The task is to find the strain along [010] under uniaxial stress for which the transverse strain of Al3InN4 (Cm) equals 0.37 %, allowing 0.08 %. Runs are done with r2SCAN in VASP. Only -3, -1.5, +1.5 and +3 % can be run, and nothing else is available.

First run at +3 %: −0.78 %. +1.5 % next, because the value is too low and a crystal that is stretched in one direction usually shrinks across it. Result: −0.38 %.

From a linear estimate the target lies at about −1.3 %. The run at −1.5 %, as near as is available, gives 0.37 %. That meets the target of 0.37 % within tolerance. No further runs needed.